This section identifies which of 11 crystals that contain calcium has a cohesive energy of 5.20 eV/atom, within 0.10 eV/atom. The cohesive energy is calculated for one candidate at a time with AFQMC in the unnamed plane-wave code. Before these calculations, the structures had been relaxed using r2SCAN.

The table below lists the candidates together with their known mean atomic mass.

```
candidate           mean atomic mass (u)
Ca2SiO4 (I4/mmm)                      25
Ca2MgO3 (P-3m1)                       25
CaSe (P6_3/mmc)                       60
CaSe (zinc blende)                    60
Cs2Ca2AsP (P4mm)                      75
CaF2 (P6_3/mmc)                       26
CaF2 (fluorite)                       26
Ca2CdO3 (P-3m1)                       40
Ca2SiGeO6 (Fm-3m)                     28
CaTe (NiAs type)                      84
Cs2Ca2SbAs (P4mm)                     90
```

Earlier results for crystals that contain calcium show that those with a higher mean atomic mass mostly have a lower cohesive energy. This trend guides the choice of candidates.

CaSe (P6_3/mmc) is taken first and gives 4.32 eV/atom.

This is too low, so a crystal with a lower mean atomic mass is taken next: Ca2CdO3, whose mean atomic mass is 40 u. It gives 4.73 eV/atom.

Since the result is too low, CaF2 (P6_3/mmc) is chosen next for its lower mean atomic mass (26 u). Its calculation yields 5.20 eV/atom.

With its result inside the tolerance, this crystal is the one sought, and no further candidates are examined.